A beginner's guide to choosing among crystals of space group P-3m1 by volume per atom

Our question: among 11 crystals of space group P-3m1, which one has a volume per atom of 24.3 Å³, to within 0.6 Å³? Each candidate is calculated separately with HSE06 in the unnamed code. We already have the mean atomic mass for all the candidates, as listed here.

<table>
<tr><th>candidate</th><th>mean atomic mass (u)</th></tr>
<tr><td>Ti2Nb4C3</td><td>55.9</td></tr>
<tr><td>TiMo3N4</td><td>49.0</td></tr>
<tr><td>Ti3PO2</td><td>34.4</td></tr>
<tr><td>Y3Mg2Al</td><td>57.1</td></tr>
<tr><td>Al3Cu2</td><td>41.6</td></tr>
<tr><td>CaCu2Te2</td><td>84.5</td></tr>
<tr><td>Y3Sb2S</td><td>90.4</td></tr>
<tr><td>Al3Ni2Ru</td><td>49.9</td></tr>
<tr><td>Cr6GeSn</td><td>62.9</td></tr>
<tr><td>Y3Mg2Zn</td><td>63.5</td></tr>
<tr><td>CaCu2S2</td><td>46.3</td></tr>
</table>

Earlier results for crystals of space group P-3m1 show that those with a higher mean atomic mass mostly have a larger volume per atom. We can use this to guide our choice.

Our first calculation is for Al3Ni2Ru, with a result of 12.3 Å³. Since the value falls short, we look for a higher mean atomic mass. CaCu2Te2 has 84.5 u, and its result is 24.3 Å³. We are now close enough to the target of 24.3 Å³, and this crystal is the one we wanted.